Finding a crystal with a chosen lattice parameter a among crystals with the spinel structure

I look for a lattice parameter a of 8.521 Å, within 0.100 Å, among 9 crystals with the spinel structure. Each candidate is calculated separately with PBE in Quantum ESPRESSO.

I already have the mean atomic mass for each candidate. It is listed here:

\begin{tabular}{lr}
\hline
candidate & mean atomic mass (u) \\
\hline
Co2CuO4 & 35 \\
ZnIn2O4 & 51 \\
ZnNi2O4 & 35 \\
ZnAl2O4 & 26 \\
ZnIn2S4 & 60 \\
MgIn2S4 & 55 \\
K2WO4 & 47 \\
ZnGa2O4 & 38 \\
CrGa2O4 & 36 \\
\hline
\end{tabular}

I rely on a trend seen in earlier results for crystals with the spinel structure: a higher mean atomic mass usually means a larger lattice parameter a.

First candidate: ZnIn2O4. Result: 9.030 Å. That is above the target. Next is K2WO4, with a lower mean atomic mass of 47 u. Result: 10.081 Å. The rule of thumb fails for K2WO4: its result moved away from the target. The mean atomic mass alone is not enough. I continue. Since the value is too high, the next choice is ZnNi2O4, whose mean atomic mass of 35 u is lower. It yields 8.279 Å. Too low a result was obtained, and the next candidate, ZnGa2O4, was picked for its higher mean atomic mass of 38 u. Its result is 8.449 Å. ZnGa2O4 reaches 8.449 Å, close enough to 8.521 Å, after four runs.